Which biaxial strain in the (0001) plane gives Al2GaInO6 (R3) a minimum direct gap of 2.899 eV, within 0.020 eV? We find out by calculation with PBE in VASP 6.6.1. Runs are available only at -2, -1, 0, +1 and +2 %.

We begin at +2 %. The result is 2.677 eV. The first run used an extreme setting. Its value is too low. Only settings on one side remain. The next run uses +1 %. It gives 2.799 eV.

Draw a straight line through the last two results. It meets the target near +0.2 %. We run the nearest setting, 0 %, and get 2.909 eV. The result is close enough to 2.899 eV. The search is complete after three runs.

All runs so far are collected below in the order in which they were carried out.

| strain (%) | minimum direct gap (eV) |
|---|---|
| 2 | 2.677 |
| 1 | 2.799 |
| 0 | 2.909 |